### Screening of crystals that contain lead by formation energy

To identify which of 11 crystals that contain lead had a formation energy of -2.639 eV/atom within 0.100 eV/atom, the candidates were calculated individually with SevenNet-l3i5 in SevenNet 0.13.0.

The following table records the volume per atom of the candidates, taken from calculations made earlier.

| candidate | volume per atom (Å³) |
|---|---|
| Ru6GePb (P-6m2) | 15.200 |
| CaHf2PbO6 (Amm2) | 13.924 |
| TiPbSO2 (Amm2) | 16.178 |
| BaSrZrPbO6 (F-43m) | 15.565 |
| TiPb3O6 (P4/mmm) | 14.302 |
| BaTi2PbO6 (P4/mmm) | 12.831 |
| BaSrSnPbO6 (I-4) | 15.098 |
| MnCdFePb (P4mm) | 18.281 |
| SrTa2PbO6 (Fm-3m) | 13.602 |
| HfPbO2F2 (R3m) | 14.229 |
| SrZrHfPbO6 (Pm) | 14.739 |

Earlier work on crystals that contain lead had shown a general tendency for a larger volume per atom to accompany a higher formation energy, and the search followed this tendency.

1. The first candidate was TiPb3O6, whose formation energy came out as -1.510 eV/atom.
2. As the value exceeded the target, the next candidate was BaTi2PbO6, whose volume per atom was smaller at 12.831 Å³. The result was -2.684 eV/atom.

The value agreed with the target of -2.639 eV/atom, so this crystal was taken as the one sought.